**Finding the biaxial strain in the (0001) plane that gives VNiF (R3m) a chosen Fermi velocity**

This section determines the biaxial strain in the (0001) plane that brings the Fermi velocity of VNiF (R3m) to 2.78 ×10⁵ m/s within 0.01 ×10⁵ m/s. The calculations use PBE in Quantum ESPRESSO. The setting must come from the list -2.25, -1.5, -0.75 and 0 %, as these are the only values at which a run is possible.

The search opens with a run at -0.75 %. It yields 2.65 ×10⁵ m/s.
The value falls short of the target, and one point alone gives no direction. We therefore run at -2.25 % and find 2.78 ×10⁵ m/s.
With this value inside the tolerance, the search stops. It takes two runs in all.